The task is to find, among 9 crystals of space group R3 that contain oxygen, one whose band gap equals 4.033 eV to within 0.200 eV. Candidates are calculated one after another with LAK, using VASP 6.6.1. All structures entered the calculations already relaxed, the relaxation having been done with PBE. For each candidate, the mean atomic mass is available in advance, as shown here.

| candidate | mean atomic mass (u) |
|---|---|
| Mg2TiGeO6 | 26.51 |
| Mg2ZrGeO6 | 30.85 |
| Li2VOsO6 | 35.10 |
| CoNi2WO6 | 45.62 |
| AlGa3O6 | 33.21 |
| Mg2HfGeO6 | 39.57 |
| Ti2RuBiO6 | 50.18 |
| NaLiNb2O6 | 31.17 |
| ScIn3O6 | 48.54 |

The choice of candidates is guided by a trend seen in earlier results for crystals of space group R3 that contain oxygen, in which a higher mean atomic mass is mostly accompanied by a smaller band gap.

The search starts with Ti2RuBiO6, which gives 0.000 eV. With the value below the target, AlGa3O6 is chosen for its lower mean atomic mass of 33.21 u. Its result is 4.017 eV. That matches the target of 4.033 eV, so this crystal is the one being looked for.